For TiWN (P31m), we look for the biaxial strain in the (0001) plane that gives a mean nearest-neighbour distance of 2.086 Å, accepting a deviation of 0.002 Å. The runs are done with UPET 0.3.1 at the PET-MAD-S 1.6 level. Keep in mind that calculations are possible at -2.4, -1.2, 0, +1.2 and +2.4 % and at no other settings.

We begin with 0 %, which yields 2.068 Å. Known from physics: stretching a crystal usually moves its atoms apart. With the current value too low, the search moves to +1.2 % and obtains 2.076 Å. A straight line through the two latest points gives about +2.7 %. We run the nearest available setting, +2.4 %, and get 2.085 Å. The target is reached within the tolerance after three runs, and the search is complete.

All of the runs discussed so far are gathered below, in the order in which they were made.

<table>
<tr><th>strain (%)</th><th>mean nearest-neighbour distance (Å)</th></tr>
<tr><td>0</td><td>2.068</td></tr>
<tr><td>1.2</td><td>2.076</td></tr>
<tr><td>2.4</td><td>2.085</td></tr>
</table>